The aim is to find the pressure at which Zr2SiGeO8 (R3m) has a minimum direct gap of 4.604 eV, within 0.008 eV. Each run is an LDA calculation in GPAW. Before these calculations, the structures had been relaxed with PBE. The search is limited to the settings 0, 1.5, 3 and 6 GPa, since runs are possible there and nowhere else.

The first setting is 1.5 GPa, and it gives 4.556 eV.

Too low so far. To learn the direction, a second run is made at 6 GPa, giving 4.661 eV.

A straight line through the last two points crosses the target at about 3.6 GPa. Of the available settings, 3 GPa is nearest. It gives 4.599 eV.

At 3 GPa the 4.604 eV target is reached, with 4.599 eV. That took three runs.